## Search over biaxial strain in the (001) plane for a chosen birefringence of Na3ClO (Pm-3m)

This section looks for the biaxial strain in the (001) plane that gives Na3ClO (Pm-3m) a birefringence of 0.0063, within 0.0006. All runs use PBE in Quantum ESPRESSO 7.5. The structures used here come from an earlier relaxation with LDA. Calculations are available only at -2, -1, 0, +1 and +2 %.

The starting point is 0 %. There the value is 0.0000.

The value so far is below the target. The direction of change is not yet known. A second run at -2 % gives 0.0065. The target of 0.0063 is reached within the tolerance. The search ends after two runs.